This section looks at the mean nearest-neighbour distance of Ba2TlPCl2 (P-6m2). We look for the biaxial strain in the (0001) plane where it equals 3.24 Å, within 0.01 Å. All runs use PBEsol in VASP 6.6.1. Only the following settings are possible for the runs: 0, +1.5, +3 and +4.5 %.

The first run is at 0 %. It gives 3.17 Å. It is known that stretching a crystal usually moves its atoms apart. The current value is too low, so the next setting was +1.5 %. This run gave 3.19 Å. A straight line through the last two runs reaches the target at about +5.3 %. The nearest setting we can use is +4.5 %. It gives 3.24 Å. This is within the tolerance of the target, so the search ends.